# Candidates among crystals that contain iron for a set band gap

BLYP calculations in SIESTA are run on 9 crystals that contain iron, one at a time, until one shows a band gap of 1.993 eV within 0.070 eV. Earlier calculations give the mean nearest-neighbour distance of each candidate:

| candidate | structure | mean nearest-neighbour distance (Å) |
|---|---|---|
| MnFeCo2Ni2Pt2 | Pmmm | 2.62 |
| Rb2NaFeF6 | Fm-3m | 2.24 |
| CrFe3O6 | R3 | 1.95 |
| LiFeP | P4/nmm | 2.38 |
| TaFePb2O6 | Fm-3m | 2.20 |
| Mn2FeSnO6 | R3 | 2.02 |
| Cs2NaFeF6 | Fm-3m | 2.28 |
| Mg2FeH6 | Fm-3m | 1.72 |
| FeCoNiPt | Pmmm | 2.61 |

Among crystals that contain iron, a larger mean nearest-neighbour distance has mostly gone with a smaller band gap in earlier results, and the search uses this. We begin with FeCoNiPt. Its band gap comes out as 0.000 eV. Since the value falls short of the target, we pick Mn2FeSnO6, with a smaller mean nearest-neighbour distance of 2.02 Å. Its result is 0.000 eV. The value is too low. Moving to a smaller mean nearest-neighbour distance, we take Mg2FeH6, whose mean nearest-neighbour distance is 1.72 Å, and obtain 1.960 eV. This crystal is the one that was looked for, so the search ends after three runs.